The search asks which of 12 films with (110) faces that contain ruthenium has a work function of 4.11 eV, within 0.03 eV. The work function is calculated with PBE in VASP, one candidate at a time. The following table lists the candidates together with their mean nearest-neighbour distance, which earlier calculations had already provided.

```
candidate	crystal structure	film	mean nearest-neighbour distance (Å)
Ni2RuSi6(110)	Immm	9.5 Å	2.3487
Al2CoPtRu2(110)	P4mm	6.2 Å	2.4986
Hf2NiRu(110)	P4/mmm	9.1 Å	2.6353
Ti2RuRe(110)	Heusler	4.4 Å	2.5424
TiTaCoRu(110)	P4mm	8.7 Å	2.5618
AlAgRhRu(110)	F-43m	6.6 Å	2.5810
Al2CuRu(110)	Cmme	4.3 Å	2.4986
ScRu(110)	CsCl type	13.6 Å	2.7501
NiPtRu2(110)	P4mm	5.7 Å	2.5630
ScTiRu2(110)	–	9 Å, Ti at the surface	2.6109
Ni2Ru5(110)	–	9 Å, Ni at the surface	2.5421
CoRuSi2(110)	P4/mmm	6.2 Å	2.3973
```

Since earlier results for films with (110) faces that contain ruthenium show that those with a larger mean nearest-neighbour distance mostly have a smaller work function, the mean nearest-neighbour distance served as a guide in choosing the next candidate.

The search begins with Al2CoPtRu2(110), and the calculation gives 4.85 eV.

Since the value lies above the target, the search moves to a larger mean nearest-neighbour distance and takes ScRu(110) (2.7501 Å), which yields 4.12 eV.

That result matches the target of 4.11 eV, so this crystal is the one that was sought.